This section describes a search for the share of Ga replaced by Al that brings the Debye temperature of GaP (zinc blende) to 536 K, with a tolerance of 5 K. All runs use PBEsol in VASP. The available settings are limited to 0, 25, 50, 75 and 100 %, and no runs are possible at other values.

A first calculation at 25 % yields 451 K. This value is below the target. Since the direction of the required change cannot be inferred from a single run, a second run is made at 0 %, which gives 434 K.

The value moved away from the target. The setting is therefore changed in the opposite direction, to 75 %, where 500 K is obtained. Moving on in the same direction, a run at 100 % is made, giving 535 K. The search therefore ends, the target of 536 K having been reached within the tolerance after four runs.